The pressure is varied for AgW3 (Cmmm). The aim is a lattice parameter a of 3.1429 Å, with a tolerance of 0.0009 Å. LAMMPS 22 Jul 2025 computes each run with EAM. Only the following settings can be computed: 0, 1.5, 3 and 4.5 GPa.

We start at 0 GPa. The result is 3.1543 Å. The value so far is too high. We know that pressure usually shortens the lattice parameters. The next setting is therefore 3 GPa. It gives 3.1426 Å.

This matches the target of 3.1429 Å within the tolerance. The search ends after two runs. An interpolation between the runs puts exactly 3.1429 Å at about 2.92 GPa.